## Selecting from crystals that contain fluorine by effective hole mass

One candidate at a time, calculations with PBEsol in Quantum ESPRESSO determine the effective hole mass until one of 13 crystals that contain fluorine gives 0.680 mₑ within 0.100 mₑ. The table below lists the minimum direct gap for each candidate, taken from earlier calculations.

```
candidate   structure  minimum direct gap (eV)
KMg2BO3F2         R32                    4.837
BaScBO3F2       P-62c                    5.354
Al4N3F3            C2                    3.142
CsBe2BO3F2        R32                    6.104
NaTlGeF6        F-43m                    5.152
SrClF          P4/nmm                    5.727
MgF2           rutile                    6.879
Na2PtF6         P-3m1                    2.391
LaTeF          P4/nmm                    0.414
BaAuSF         P4/nmm                    0.489
BaLiTeF        P4/nmm                    2.531
Ga4N3F3            C2                    1.414
CsHF2          I4/mcm                    6.585
```

In earlier results for crystals that contain fluorine, the effective hole mass is mostly larger when the minimum direct gap is larger. The candidates are chosen with this in mind.

Starting with LaTeF, the search obtains 0.376 mₑ. Too low. A candidate with a larger minimum direct gap follows, namely Ga4N3F3 at 1.414 eV, and yields 1.226 mₑ. The last two results, joined by a straight line, point to a minimum direct gap of about 0.772 eV. BaAuSF (0.489 eV) lies nearest and gives 0.618 mₑ. The crystal therefore fits the target, which ends the search.